## Sn (I4_1/amd): pressure required for a target c-axis product of resistivity and mean free path

Search over the pressure for Sn (I4_1/amd), target c-axis product of resistivity and mean free path 8.98 ×10⁻¹⁶ Ω m², tolerance 0.02 ×10⁻¹⁶ Ω m². Method PBEsol, program unnamed. Settings that can be run are limited to 0, 1, 2 and 3 GPa.

Initial setting 0 GPa. Result: 9.26 ×10⁻¹⁶ Ω m².

The starting setting was the end of the available range, and its value was too high. The search can move in one direction only. Next: 1 GPa, giving 9.11 ×10⁻¹⁶ Ω m².

A linear estimate gives about 1.9 GPa. Run at 2 GPa, nearest possible: 8.97 ×10⁻¹⁶ Ω m².

That meets the target 8.98 ×10⁻¹⁶ Ω m² within tolerance. Search stopped after three runs.